**Biaxial strain in the (0001) plane as a route to a target strain normal to the plane in TiCdAsP (R3m)**

This search looks for the biaxial strain in the (0001) plane at which the strain normal to the plane of TiCdAsP (R3m) equals 3.2 %, to within 0.3 %. All runs are done with PBEsol in VASP. A run can be set up at -2, -1, +1 and +2 %, but not at any other setting.

The first setting is +2 %, and it gives -3.1 %.

The current result is too low, and a crystal that is stretched in a plane usually gets thinner across it. The search therefore continues with +1 %, which gives -1.6 %.

By a linear estimate from the last two runs, the target lies at about -2.2 %. The next run uses the nearest setting, -2 %, and gives 3.1 %.

That lies within the tolerance around the target of 3.2 %. The search stops here.

For reference, the runs described so far are listed below in their original order.

| strain (%) | normal strain (%) |
|---|---|
| 2 | -3.1 |
| 1 | -1.6 |
| -2 | 3.1 |